Search among magnesium interstitials for a wanted defect formation energy

Calculations with PBE in VASP 6.6.1 were run one candidate at a time to find which of 9 magnesium interstitials had a defect formation energy of 2.08 eV, within 0.10 eV. The table below gives the maximum shift of a host atom for each candidate, taken from calculations made earlier.

```
candidate    crystal structure                                                                        defect  max. shift of a host atom (Å)
MgO                      Pm-3n                                             Mg interstitial, cell of 25 atoms                          0.010
Mg2Zn3CdO6                P3m1                                             Mg interstitial, cell of 37 atoms                          2.389
Mg3Cu3As4                P-43m                                             Mg interstitial, cell of 41 atoms                          2.608
BaMg4Si3                P4/mmm                                             Mg interstitial, cell of 33 atoms                          0.119
MgCd3S4                   Amm2                                             Mg interstitial, cell of 33 atoms                          1.365
CaMgC4                      Cm                                             Mg interstitial, cell of 25 atoms                          0.917
Mg2Zn2HgTe5                R3m                                             Mg interstitial, cell of 31 atoms                          1.949
MgZn2O3                   P3m1  Mg interstitial, +0.75% biaxial strain in the (0001) plane, cell of 25 atoms                          2.350
MgTe                  wurtzite                                             Mg interstitial, cell of 37 atoms                          0.077
```

For magnesium interstitials, earlier results had shown that the maximum shift of a host atom and the defect formation energy mostly moved in opposite directions, with a larger maximum shift of a host atom giving a lower defect formation energy. We relied on this when choosing.

1. First, the Mg interstitial in Mg3Cu3As4 was calculated, giving a defect formation energy of -2.15 eV.
2. That was too low, so a crystal with a smaller maximum shift of a host atom came next: the Mg interstitial in MgO, whose maximum shift of a host atom was 0.010 Å. It gave 2.05 eV.

That result matched 2.08 eV within the tolerance, so the search stopped after two runs.